## Screening of crystals of three elements for a prescribed volume per atom

Which of 10 crystals of three elements has a volume per atom of 26.35 Å³, within 0.60 Å³? Candidates are calculated one after another with PBE in SIESTA.

The mean atomic mass, already known for each candidate, is listed below.

| candidate | structure | mean atomic mass (u) |
|---|---|---|
| ZrCuSi2 | P4/nmm | 52.7 |
| In3Au5Se4 | C2/m | 137.1 |
| CdHg4S5 | I-4m2 | 107.5 |
| VMo2N3 | P-3m1 | 47.5 |
| Al2CoRu | P4mm | 53.5 |
| ZrSiO4 | I4_1/amd | 30.6 |
| VW2N3 | P-6m2 | 76.8 |
| ZrHfO4 | P-42_1m | 55.6 |
| ScNbO4 | Cmmm | 33.6 |
| Zn3CS | P3m1 | 48.0 |

The choice is guided by a trend seen in earlier results for crystals of three elements: the mean atomic mass and the volume per atom mostly rise together.

For VW2N3, the first candidate, the volume per atom comes out as 9.90 Å³. This is too low, so a crystal with a higher mean atomic mass is taken next: In3Au5Se4, with 137.1 u. It gives 27.34 Å³. The result is too high. CdHg4S5, whose mean atomic mass is lower at 107.5 u, follows and gives 26.09 Å³. This matches 26.35 Å³ within the tolerance, so the search is concluded with this crystal.